Among 14 crystals that contain gallium, an effective hole mass of 0.466 mₑ, within 0.060 mₑ, is sought. Each candidate is calculated in turn with PBE in VASP. Values of the minimum direct gap, taken from earlier calculations, are listed for all candidates.

| candidate | structure | minimum direct gap (eV) |
|---|---|---|
| Al4GaP5 | I-4m2 | 1.699 |
| AlGaTlP3 | Imm2 | 0.703 |
| Al4Ga3As3P4 | R3m | 1.186 |
| Ga6AsP5 | R3 | 1.150 |
| Al2Ga3As3P2 | Imm2 | 1.230 |
| Al3Ga2Sb4As | Imm2 | 0.463 |
| GaInO3 | P6_3/mmc | 1.522 |
| Ga4As3P | Amm2 | 0.437 |
| ScGa2In3N6 | P3m1 | 0.444 |
| GaIn5P6 | P31m | 0.586 |
| Ga2HgTe4 | I-4 | 0.649 |
| AlGaCu2S4 | I-4 | 1.127 |
| Ga3AsP2 | I-4m2 | 1.046 |
| YScAl2Ga4N8 | I-4m2 | 2.185 |

Within crystals that contain gallium, earlier results show minimum direct gap and effective hole mass mostly rising together, a larger minimum direct gap with a larger effective hole mass. This guides the search.

1. The search starts with Ga4As3P, which gives 0.076 mₑ.
2. The result lies below the target, so AlGaTlP3 is tried next, as its minimum direct gap is larger (0.703 eV). It gives 0.153 mₑ.
3. The last two results, joined by a straight line, suggest a minimum direct gap of about 1.784 eV. The nearest candidate still available is Al4GaP5 at 1.699 eV. It gives 0.319 mₑ.
4. The value falls short of the target, so the next candidate has a larger minimum direct gap. YScAl2Ga4N8, at 2.185 eV, gives 1.520 mₑ.

No candidate was found for the target of 0.466 mₑ. The expected minimum direct gap lies between 1.699 eV and 2.185 eV, as set by the results and the search rule, and no untried candidate has a value there. Al4GaP5 came closest, with 0.319 mₑ.